## TiCu (P4/nmm): minimum optical phonon frequency controlled by pressure

Target: a minimum optical phonon frequency of 181.4 cm⁻¹ ± 0.9 cm⁻¹ for TiCu (P4/nmm). Setting varied: pressure. Method: PET-OMAD-S, run in UPET. Only the settings 0, 2, 4, 6 and 8 GPa are available for runs.

Starting at 0 GPa, the result is 176.2 cm⁻¹.

An extreme setting was tried first, and its value is too low. The search therefore moves to the remaining side, starting with 2 GPa, which yields 180.8 cm⁻¹.

This lies within the tolerance of the target, so no further run is needed. Total: two runs.